From a set of 14 crystals that contain indium, a crystal with a band gap of 1.42 eV, within 0.10 eV, is to be found by successive r2SCAN calculations with GPAW. The geometries used here were obtained from an earlier relaxation with LDA.

The table below lists the previously known mean atomic mass of each candidate.

| candidate | mean atomic mass (u) |
|---|---|
| Ga5InSbN5 (P3m1) | 54.60 |
| InP (wurtzite) | 72.90 |
| AlInO3 (R32) | 37.96 |
| AlGaInN3 (P2_1) | 42.26 |
| InCuO2 (P6_3/mmc) | 52.59 |
| Al2GaInSe6 (R3) | 71.23 |
| ScZrInCo2 (Cmmm) | 73.77 |
| YScIn2N4 (P2/m) | 52.44 |
| YScGaInN4 (P2/m) | 46.80 |
| In3As2P (P3m1) | 87.55 |
| Al2In2As3P (Pm) | 67.42 |
| LuGaIn2O6 (R3) | 57.03 |
| GaInSb2 (P3m1) | 107.02 |
| AlIn3B2As6 (Cm) | 70.22 |

For crystals that contain indium, it is known from earlier results that the band gap is mostly smaller where the mean atomic mass is higher. This relation is applied when candidates are chosen.

Calculation of the first candidate, AlIn3B2As6, gives 0.27 eV. As the result is too low, YScIn2N4 is calculated next, its mean atomic mass of 52.44 u being lower. It yields 2.35 eV. The target is estimated at a mean atomic mass of about 60.39 u by a straight line through the last two points, and LuGaIn2O6, with 57.03 u, is the closest remaining choice. It gives 2.81 eV. Against the rule of thumb, LuGaIn2O6 gives a value further from the target. The mean atomic mass is therefore not the only relevant factor, and further candidates are examined. A higher mean atomic mass is sought next because the value is too high, and Al2In2As3P, with a mean atomic mass of 67.42 u, gives 1.34 eV. This crystal is therefore the one sought, and the search was ended after four runs.